Identifying a crystal with a required mean nearest-neighbour distance among crystals of space group P-42m

This section describes a search among 11 crystals of space group P-42m for a mean nearest-neighbour distance of 2.6017 Å (tolerance 0.0200 Å). Candidates were calculated sequentially with MACE-MPA-0 in MACE. Known values of mean atomic mass for the candidates are collected in the table below.

| candidate | mean atomic mass (u) |
|---|---|
| ZrHf2MoO8 | 56.0 |
| ScIn6BN8 | 53.5 |
| AlGaB2As4 | 52.3 |
| Hf2TiSnO8 | 54.3 |
| Zr2HfTiS8 | 55.4 |
| Sc2CdSe4 | 74.0 |
| AlGa2InP4 | 50.6 |
| Zr2HfTiSe8 | 86.7 |
| Ga5InAs2N8 | 45.3 |
| LiInO | 45.9 |
| Zr2HfTiO8 | 44.7 |

The choice of the next candidate draws on earlier results for crystals of space group P-42m, in which a higher mean atomic mass was mostly accompanied by a larger mean nearest-neighbour distance. The calculation for Ga5InAs2N8, the first candidate, gives 2.0232 Å. Since the result is too low, a candidate with a higher mean atomic mass was selected, namely Sc2CdSe4 (74.0 u), which gives 2.6123 Å. The search thus ends with this crystal, whose value agrees with the target of 2.6017 Å within the tolerance.